One candidate at a time, r2SCAN+rVV10 calculations in the unnamed code give the band gap of 11 crystals that contain silicon, with the aim of reaching 4.531 eV within 0.200 eV. Earlier calculations give the following mean nearest-neighbour distance for each of the candidates.

```
candidate,mean nearest-neighbour distance (Å)
Al4Si4Te3S (Pm),2.446
CoNiPdIrSi8 (R3m),2.346
SiGe (zinc blende),2.395
RuSi (P2_13),2.376
SiGe3O8 (Pmmm),1.839
FeSi (P2_13),2.251
CoIr2Si6 (Immm),2.332
SiGe4Sn2Pb (Pm),2.541
Si3GeO8 (Cmmm),1.775
YFe2Si2 (I4/mmm),2.407
Si4Sn (R3m),2.394
```

Since earlier results for crystals that contain silicon show that those with a larger mean nearest-neighbour distance mostly have a smaller band gap, the mean nearest-neighbour distance of each candidate offered a guide to where its band gap would lie.

The first candidate is CoNiPdIrSi8, and its band gap comes out as 0.000 eV. This is below the target, and Si3GeO8 is chosen next for its smaller mean nearest-neighbour distance of 1.775 Å. It yields 4.955 eV. According to a straight line through the last two results, a mean nearest-neighbour distance of about 1.824 Å should meet the target. The closest of the remaining crystals is SiGe3O8, with 1.839 Å, which gives 3.247 eV. The search stops without a match. Based on the values obtained so far, a suitable crystal would need a mean nearest-neighbour distance from 1.775 Å to 1.839 Å, and no remaining candidate has one in that range. Of the crystals computed, Si3GeO8 came nearest, with 4.955 eV.